The question addressed is which of 11 crystals that contain nitrogen reaches a Young's modulus of 130.01 GPa, within 10.00 GPa. The Young's modulus is obtained candidate by candidate from r2SCAN+rVV10 calculations in the unnamed plane-wave code. The volume per atom of each candidate is known from earlier calculations and is listed below.

\begin{tabular}{lrr}
\hline
candidate & structure & volume per atom (Å³) \\
\hline
YAlInN3 & P3m1 & 11.77 \\
YSc2N3 & P-3m1 & 12.37 \\
GaN & P-6m2 & 13.14 \\
Zr2TiSnN4Cl4 & Fmm2 & 18.88 \\
ScN & rock salt & 11.31 \\
AlB5N6 & P-62m & 9.49 \\
Sc3InN4 & Pmmm & 11.63 \\
AlN & P-6m2 & 11.85 \\
Ba2SiN2Cl2 & C2/m & 25.83 \\
BN & P-6m2 & 8.81 \\
YGa2N3 & P-3m1 & 11.04 \\
\hline
\end{tabular}

The choice of candidates is guided by earlier results for crystals that contain nitrogen, in which a larger volume per atom mostly accompanies a lower Young's modulus.

The search begins with Zr2TiSnN4Cl4, which gives 73.26 GPa.

Since the result is too low, the search moves to a smaller volume per atom. The candidate GaN, whose volume per atom is 13.14 Å³, gives 126.59 GPa.

The target is met by GaN, whose calculated value is 126.59 GPa.